Calculations with PBE in Quantum ESPRESSO determine which strain along a shortest lattice vector under uniaxial stress brings the band gap of GeBiSbTe4 (single layer) to 0.82 eV, within 0.01 eV. Only the settings 0, +0.75, +1.5 and +3 % are accessible to the calculations.

The first run, at 0 %, gives 0.86 eV.
Because the starting setting lies at the edge of the range and its result is too high, the remaining settings all lie on one side. Of these, +1.5 % is run next and yields 0.77 eV.
Fitting a straight line to the last two results puts the target near +0.67 %. The run is made at +0.75 %, the nearest available setting, and gives 0.82 eV.
That lies within the tolerance, so no further run is needed. Total: three runs.

All runs are collected in the following table in chronological order.

```json
[
  {"strain (%)": 0, "band gap (eV)": 0.86},
  {"strain (%)": 1.5, "band gap (eV)": 0.77},
  {"strain (%)": 0.75, "band gap (eV)": 0.82}
]
```